My goal was a lattice parameter c of 6.630 Å for Mg3Sb2 (C2/m), within 0.020 Å, by adjusting the share of Sb replaced by As. I did the calculations in GPAW at the LDA level. Any run I do has to be at one of 0, 25, 50, 75 and 100 %, as no other settings are possible.

At 25 %, the first result was 6.989 Å. That is too high, and from one run I couldn't tell which way to go, so I tried 50 % next. It gave 6.881 Å. That moved toward the target, though not enough. I continued to 75 % and got 6.747 Å. A straight line through the last two runs reaches the target at about 97 %. The nearest setting I could use was 100 %, and it gave 6.618 Å. That falls within the tolerance, so I did not need further runs. It took four runs in all.